### Matching a desired minimum direct gap within a set of crystals that contain indium

The task is to find, among 11 crystals that contain indium, a crystal whose minimum direct gap is 0.632 eV, allowing a deviation of 0.070 eV. We calculate the candidates one after another with PW91 in SIESTA. The geometry of each crystal was fixed in advance by a relaxation with PBE. To guide the search we use the mean atomic mass, which is known for each candidate and shown in the following table.

\begin{tabular}{lr}
\hline
candidate & mean atomic mass (u) \\
\hline
Sc2AlInO6 (R3) & 33 \\
AlInO3 (Cm) & 38 \\
AlGa2InO6 (R3) & 38 \\
GaIn3P4 (Cm) & 67 \\
In3BiO6 (R3) & 65 \\
SrIn2S4 (Cccm) & 64 \\
In2O3 (Ia-3) & 56 \\
MgIn2Se4 (spinel) & 81 \\
YScInN3 (P-3m1) & 48 \\
AlInCdO4 (R3m) & 45 \\
InAu7O4 (C2/m) & 130 \\
\hline
\end{tabular}

For crystals that contain indium, earlier results suggest a simple rule: where the mean atomic mass is higher, the minimum direct gap is mostly smaller. We let this rule guide the search. The first candidate is In2O3, with a calculated minimum direct gap of 0.876 eV. Because this is too high, the next run is for SrIn2S4, a crystal with a higher mean atomic mass (64 u). It yields 2.261 eV. The result for SrIn2S4 has moved away from the target, contrary to the rule of thumb. This shows that the mean atomic mass is not the only factor that matters. We are above the target, so we look for a higher mean atomic mass. The choice falls on InAu7O4, with 130 u, which gives 0.639 eV. With this result we have found the crystal we were looking for, and no further candidates need to be examined.